### Selecting one of the crystals with the cubic perovskite structure by its minimum direct gap

Which of 12 crystals with the cubic perovskite structure has a minimum direct gap of 2.27 eV, within 0.20 eV? We calculate the minimum direct gap with G0W0@PBE in ABINIT 10.8.3, one candidate at a time. Before these calculations, the structures had been relaxed with PBE.

Each candidate has a known mean atomic mass, as follows:

| candidate | mean atomic mass (u) |
|---|---|
| SrZrO3 | 45.4 |
| CsCaCl3 | 55.9 |
| BaZrO3 | 55.3 |
| LiPbI3 | 119.0 |
| LaAlO3 | 42.8 |
| CsPbCl3 | 89.3 |
| SrTiO3 | 36.7 |
| CaZrO3 | 35.9 |
| MgHfO3 | 50.2 |
| CaSnO3 | 41.4 |
| KCdF3 | 41.7 |
| KZnF3 | 32.3 |

Among crystals with the cubic perovskite structure, earlier results link mean atomic mass and minimum direct gap: those with a higher mean atomic mass mostly have a smaller minimum direct gap. This helps us pick.

First candidate: CsCaCl3. Result: 8.00 eV.

This is too high. So the next crystal should have a higher mean atomic mass. We take LiPbI3, with mean atomic mass 119.0 u. It gives 2.14 eV.

This is the crystal we wanted. It took two runs.